# Selecting a crystal by its elastic constant C11 from among crystals of space group R3m that contain sulfur

We search 10 crystals of space group R3m that contain sulfur for one whose elastic constant C11 equals 63.5 GPa within 3.0 GPa. Each candidate requires a calculation with MACE-MPA-0+D3(BJ), carried out in MACE.

The following table gives the mean nearest-neighbour distance of the candidates, as obtained in earlier calculations.

| candidate | mean nearest-neighbour distance (Å) |
|---|---|
| BiAsTe2S | 2.882 |
| ScSb3Te5S | 2.911 |
| CuSiAsS | 2.214 |
| In4TeSe2S | 2.676 |
| CuSiBiS | 2.307 |
| CuSiPS | 2.174 |
| CuSiSbS | 2.273 |
| GaIn3Se2S2 | 2.558 |
| In4SeS3 | 2.566 |
| WS2 | 2.409 |

Among crystals of space group R3m that contain sulfur, a larger mean nearest-neighbour distance has mostly been found together with a lower elastic constant C11 in earlier results. The search makes use of this.

1. For CuSiPS, taken first, the result is 127.4 GPa.
2. Too high. We move to a larger mean nearest-neighbour distance and take WS2, whose mean nearest-neighbour distance is 2.409 Å. The result is 269.3 GPa.
3. Against expectation, the result for WS2 is further from the target than before. Other factors besides the mean nearest-neighbour distance must play a role. We continue. Since the value lies above the target, ScSb3Te5S follows, with its larger mean nearest-neighbour distance of 2.911 Å. It yields 66.4 GPa.

With this value the target of 63.5 GPa is met within the tolerance, and this crystal is taken as the one sought.